My question here is which of 12 crystals that contain cadmium reaches a minimum direct gap of 2.7 eV, with a tolerance of 0.1 eV. I answered it by calculating candidates one after another with LDA (VWN) in FLEUR MaX-R8.1. The geometries come from an earlier relaxation with PBEsol.

The following table shows the mean atomic mass for each candidate, known in advance.

```
candidate          mean atomic mass (u)
Zn3CdS4 (P-43m)                   54.60
Cd2HgF6 (P-3m1)                   59.93
CdAl2O4 (spinel)                  32.91
CdPbTe2 (P-4m2)                  143.70
MgCdSe2 (R-3m)                    73.66
MgCd3Se2S2 (Cmm2)                 72.95
ZnCd2S3 (P3m1)                    64.40
Cd4HgTe5 (I-4)                   128.82
MgCdHgS3 (P3m1)                   72.25
Cd2HgS3 (P3m1)                    86.93
CaZn2Cd3S6 (P3m1)                 58.37
Cd4Te3Se (P3m1)                  113.93
```

Earlier results for crystals that contain cadmium show that those with a higher mean atomic mass mostly have a smaller minimum direct gap. I use this to guide the choice of the next candidate.

For MgCd3Se2S2, the first candidate, I obtain 1.0 eV.

Since the value falls short of the target, the next candidate should have a lower mean atomic mass. I chose CdAl2O4 (32.91 u) and obtained 2.7 eV.

I stop here, since this crystal meets the target of 2.7 eV.